The task is to identify which of 10 crystals that contain cobalt has a shear modulus of 47.35 GPa, within 2.00 GPa. The shear modulus is calculated for one candidate at a time with SevenNet-0 in SevenNet.

The following table summarises the volume per atom of the candidates, taken from earlier calculations.

\begin{tabular}{lr}
\hline
candidate & volume per atom (Å³) \\
\hline
CoNiW2 (Pmmm) & 13.3 \\
Ba2CoReO6 (Fm-3m) & 13.8 \\
Co6PdPt (P4/mmm) & 12.1 \\
Hf3CoNiSi3 (Amm2) & 15.3 \\
MnFe2Co2Ni7 (Amm2) & 11.0 \\
CoPtW8Si2 (P422) & 14.9 \\
YTiCoNi (Pmc2\_1) & 16.8 \\
FeCo9 (P-6m2) & 10.9 \\
CoNi3Pt8 (Pm-3m) & 15.9 \\
MnCo2Ni (P3m1) & 10.6 \\
\hline
\end{tabular}

Within crystals that contain cobalt, earlier results show a lower shear modulus for most of those with a larger volume per atom. This serves as a guide in choosing among the candidates.

1. The initial candidate is YTiCoNi, which gives 20.12 GPa.
2. Since the result falls short of the target, the next candidate should have a smaller volume per atom. This is CoNiW2 (13.3 Å³), which gives 34.07 GPa.
3. With the result too low, a candidate with a smaller volume per atom is selected, namely Co6PdPt at 12.1 Å³. It yields 48.36 GPa.

This crystal meets the target of 47.35 GPa within the tolerance and is the one sought.